So, for CrFeN2 (P3m1): which share of N replaced by S brings its lattice parameter c to 5.0836 Å, to within 0.0040 Å? We'll work it out with PBE, using VASP 6.6.1. Keep in mind that the choices are 0, 5.56, 12.5 and 25 %. We can't do a run at any other setting.

We start at 25 % and get 4.9301 Å. Here the first run already used the outermost setting and landed too low. With only one side left to try, we take 5.56 %, and the result is 5.0745 Å. The last step helped but fell short. Going on to 0 %, we get 5.0853 Å. This result meets the target within the tolerance, and with three runs made, we're finished.